A target volume per atom of 15.90 Å³ for WMo (Cmmm), within 0.01 Å³, is approached by varying the strain along [001] under uniaxial stress, with each run computed using EAM in LAMMPS. Calculations were restricted to -1.6, -0.8, 0, +0.8 and +1.6 %.

The first run, at -0.8 %, gives 15.80 Å³.

0 % was tried next, because the value so far was too low and stretching a crystal usually gives it more volume. It gave 15.84 Å³.

The last step went in the right direction but not far enough, so +1.6 % is tried next, giving 15.95 Å³.

The target is estimated at roughly +0.87 % by a straight line through the last two points. The calculation is performed at the nearest available setting, +0.8 %, giving 15.90 Å³.

This result is within the tolerance, so the search was concluded.